The search covers 9 point defects in crystals that contain cadmium. The goal is a maximum gap near the Fermi level of 0.6 eV, within 0.1 eV. Each candidate is calculated in turn with r2SCAN in GPAW 26.7.0.

For each candidate, the distance to the site's neighbours is already known from earlier calculations. The values follow.

| candidate | crystal structure | defect | mean distance to neighbours (Å) |
|---|---|---|---|
| CdTe | zinc blende | 25% Si | 2.59 |
| Zn5CdS6 | P3m1 | As-doped, cell of 36 atoms | 2.44 |
| Be3CdSeS3 | P3m1 | As-doped, cell of 32 atoms | 2.20 |
| CdSnF6 | R-3 | In-doped, cell of 32 atoms | 2.13 |
| Cd4Se3S | P-43m | In-doped, cell of 32 atoms | 2.62 |
| CsCd4As3 | P4/mmm | Ba-doped, cell of 32 atoms | 4.12 |
| CdZnS2 | P3m1 | Al-doped, cell of 36 atoms | 2.32 |
| CdAs2 | I4_122 | Ag-doped, cell of 24 atoms | 2.66 |
| Mg2CdSe2S | Cmc2_1 | 25% As | 2.62 |

Earlier results on point defects in crystals that contain cadmium give a trend. Where the distance to the site's neighbours is larger, the maximum gap near the Fermi level is mostly smaller. The choice of candidate follows it.

The first calculation, for As-doped Zn5CdS6, gives 2.0 eV. The value is too high. So the next pick is In-doped Cd4Se3S, whose distance to the site's neighbours is larger, at 2.62 Å. It gives 1.0 eV. Joining the last two results with a straight line gives a target distance to the site's neighbours of about 2.69 Å. Next is Ag-doped CdAs2, the closest left at 2.66 Å. It gives 0.6 eV. Its value meets the target of 0.6 eV. This is the crystal that was looked for.